## Setting the mean nearest-neighbour distance of TiO2 (rutile) by variation of biaxial strain in the (001) plane

Calculations (Buckingham, LAMMPS) are used to find at which biaxial strain in the (001) plane the mean nearest-neighbour distance of TiO2 (rutile) equals 1.960 Å, to within 0.002 Å. Only the settings 0, +0.75, +1.5 and +2.25 % are available for calculation.

The search begins at 0 %, which gives 1.927 Å. Result so far: too low. It is known that stretching a crystal usually moves its atoms apart. Accordingly, +0.75 % was run next and gave 1.940 Å.

The linear estimate is about +1.90 %. Nearest setting: +2.25 %. Result: 1.959 Å. This is within the tolerance, and the search ends.

All runs described above are listed below in the order in which they were carried out.

| strain (%) | mean nearest-neighbour distance (Å) |
|---|---|
| 0 | 1.927 |
| 0.75 | 1.940 |
| 2.25 | 1.959 |